## Search over strain along [001] under uniaxial stress for a target uniaxial stress of ZnSiO3 (Cm)

For ZnSiO3 (Cm), the question is which strain along [001] under uniaxial stress gives a uniaxial stress of 1.2 GPa within 0.3 GPa. Each run is a rigid-ion Morse calculation in LAMMPS 22 Jul 2025. The entries for this crystal cover -2, -1, +1 and +2 % and no other settings.

A first calculation at +2 % yields 2.5 GPa. The value so far is too high. Since more stretching needs more tensile stress, the next run uses +1 %, which gives 1.2 GPa. With this run the target of 1.2 GPa is reached within the tolerance, after two runs in all.